# Locating a target lattice parameter a within crystals of space group Pm-3m that contain nitrogen

From a set of 10 crystals of space group Pm-3m that contain nitrogen, a crystal with a lattice parameter a of 4.513 Å, within 0.010 Å, is to be found by successive PBEsol calculations with the unnamed code.

Known values of the mean atomic mass are given for all candidates in the following table.

```
candidate  mean atomic mass (u)
Ti4BN3                       31
NbV3N4                       38
Hf4CN3                       96
GaCd3N                       84
Zr4CN3                       52
Hf4BN3                       96
Ti4CN3                       31
Lu3ZrN4                      84
Ga4PN3                       44
Sc3InN4                      38
```

The choice of candidates is guided by earlier results for crystals of space group Pm-3m that contain nitrogen, in which those with a higher mean atomic mass mostly show a larger lattice parameter a.

1. The search begins with Hf4BN3, for which a lattice parameter a of 4.564 Å is calculated.
2. The value exceeds the target, so a candidate with a lower mean atomic mass is chosen. For GaCd3N (84 u), 4.545 Å is obtained.
3. Since this result is too high, a crystal with a lower mean atomic mass is selected next: Zr4CN3, with 52 u, which gives 4.581 Å.
4. Contrary to expectation, the result for Zr4CN3 departs further from the target. The mean atomic mass thus provides only a partial guide, and the search goes on. A lower mean atomic mass is sought next because the value is too high, and Ga4PN3, with a mean atomic mass of 44 u, gives 4.504 Å.

With this value, the target of 4.513 Å is reached, and this crystal was taken as the answer after four runs.